### Target mean nearest-neighbour distance for Hf2Ta3C5 (R-3m): scan of pressure

Sought: the pressure at which Hf2Ta3C5 (R-3m) has a mean nearest-neighbour distance of 2.2500 Å, within 0.0006 Å. Calculations with PBE in VASP. The available settings are limited to 0, 1.5, 3 and 4.5 GPa.

Starting at 0 GPa, the result is 2.2610 Å. 1.5 GPa comes next, because the value is too high and pressure usually brings the atoms closer together. It yields 2.2572 Å. A straight line through the last two results points to about 4.3 GPa. The nearest setting, 4.5 GPa, gives 2.2500 Å. The search is complete after three runs, as this result lies within tolerance.